# Finding the biaxial strain in its plane that gives HfSeS (single layer) the wanted mean nearest-neighbour distance

The question is at which biaxial strain in its plane the mean nearest-neighbour distance of HfSeS (single layer) reaches 2.592 Å, within 0.001 Å. We answer it with PBE calculations in CP2K. The set of possible runs is limited to 0, +0.8, +1.6 and +2.4 %.

The first run, at +1.6 %, gives 2.605 Å. The current value is too high. It is known that stretching a crystal usually moves its atoms apart. Following that, the next setting is 0 %, with a result of 2.592 Å. That meets the target of 2.592 Å within the tolerance. The search took two runs in total.